The aim was to find the strain along [110] under uniaxial stress at which the density of CaO (rock salt) reached 3.36 g/cm³, within 0.01 g/cm³. Calculations with r2SCAN+rVV10 in VASP 6.6.1 were used to answer this. The workflow allowed runs at -2.4, -1.2, 0, +1.2 and +2.4 % and at no other settings.

Starting at 0 %, the calculated value was 3.38 g/cm³. The current value was too high, and stretching a crystal usually lowers its density. Accordingly, +2.4 % was chosen as the next setting. Its run gave 3.33 g/cm³. A linear estimate from the last two runs put the target at about +1.0 %, so the next run was made at the nearest available setting, +1.2 %. It gave 3.36 g/cm³. The tolerance was met at this point, and the search ended.